This section searches 13 crystals of space group Pmm2 that contain sulfur for a Debye temperature of 149 K within 10 K, calculating one candidate after another with MACE-MPA-0 in MACE. The mean atomic mass of each candidate is already known and is listed below.

| candidate | mean atomic mass (u) |
|---|---|
| Hg4Te2SeS | 146.07 |
| InCuSO | 56.61 |
| ScCuSO | 39.14 |
| Mg2CdHgTe3S | 97.06 |
| Zn4TeSeS2 | 66.53 |
| CdHg3Te3S | 141.13 |
| ZrMoS2 | 62.82 |
| Cd4Te2SeS | 101.98 |
| Mg3CdTe3S | 75.02 |
| PdPtS2 | 91.41 |
| InCuSeS | 72.35 |
| ZnHgSeS | 94.25 |
| Zn3CdTe2SeS | 84.35 |

The choice is guided by earlier results for crystals of space group Pmm2 that contain sulfur, in which a higher mean atomic mass was mostly accompanied by a lower Debye temperature.

Starting with Mg2CdHgTe3S, the calculated Debye temperature is 176 K. The result exceeds the target. The next candidate has a higher mean atomic mass: Cd4Te2SeS (101.98 u), giving 168 K. Too high. Next: CdHg3Te3S, with a higher mean atomic mass (141.13 u). Result: 145 K. With this result the crystal matches the target of 149 K within the tolerance, and the search stops.